We're looking among 12 crystals of three elements for one with a minimum direct gap of 2.113 eV, to within 0.100 eV. We work through them one by one, using HSE06@PBE in GPAW. For the structures, we started from ones relaxed with rev-vdW-DF2. We already have the mean atomic mass for every candidate, listed below.

| candidate | mean atomic mass (u) |
|---|---|
| Ge3SnS4 (Pm) | 58 |
| MgSiF6 (P4/mmm) | 21 |
| AlBAs2 (Pmm2) | 47 |
| LiSbO2 (P4mm) | 40 |
| ZnSnTe2 (R3m) | 110 |
| B2CS (P3m1) | 16 |
| Ge3Sn5O8 (P4mm) | 59 |
| MgSnO2 (P2_1/m) | 44 |
| CdSn3S4 (C2/m) | 75 |
| CdPbSe2 (R3m) | 119 |
| Sn3SeO6 (P-1) | 53 |
| B2PN (Pmm2) | 17 |

Here's a helpful pattern: among crystals of three elements, the mean atomic mass and the minimum direct gap tend to move in opposite directions. A higher mean atomic mass mostly means a smaller minimum direct gap.

Our first calculation is for B2CS, and it gives 4.890 eV. The value being too high, the search turns to CdSn3S4, which has a higher mean atomic mass (75 u). Its calculated value is 1.204 eV. The linear estimate from the last two results says mean atomic mass should be about 60 u. We take Ge3Sn5O8, with 59 u, the closest left, and get 2.069 eV. This crystal fits, and the search ends after three runs.